Setting the lattice parameter a of W3MoO12 (Cm) by variation of pressure

For W3MoO12 (Cm), the pressure is varied until the lattice parameter a comes to 10.71 Å within 0.01 Å. Method: CHGNet 0.3.0, program: the chgnet package. Runs are possible only at the following settings: 0, 2.5, 5 and 10 GPa.

At 0 GPa, 10.91 Å is obtained. The value so far is too high. Since pressure usually shortens the lattice parameters, the next setting was taken on the side this indicates: 2.5 GPa, which gave 10.85 Å. A straight line through the last two runs reaches the target at about 8.3 GPa. The nearest available setting, 10 GPa, gives 10.71 Å. This is within the tolerance, and the search ends.